For Na (bcc), we want an electron–phonon coupling constant of 0.12 (within 0.01) and ask which pressure gives it. Calculations with PBEsol in the unnamed plane-wave code were used to find out. The runs were limited to 0, 2, 4 and 8 GPa, so no other settings were available to us.

At 0 GPa, the result is 0.18. The value from the first run, at the extreme setting, was too high. With only one direction left to go, we moved on to 4 GPa. This run gave 0.09. The linear estimate from the last two runs is about 2.7 GPa. We used 2 GPa, the nearest available setting, which gives 0.11. That lies within the tolerance of the target, so no more runs are needed.